I need the biaxial strain in the (001) plane at which FeNi (P4/mmm) has a volume per atom of 11.301 Å³, with a tolerance of 0.008 Å³. To find it I ran PET-OMat-S calculations in UPET at several settings. For this check, calculations are possible at -0.5, 0, +0.5 and +1 % only, and I cannot add intermediate settings.

Starting point: 0 %, with a result of 11.193 Å³. It is known that stretching a crystal usually gives it more volume. The value I have is too low, so I stepped to +1 % on the appropriate side and obtained 11.301 Å³. This value is acceptable, and I stopped the search.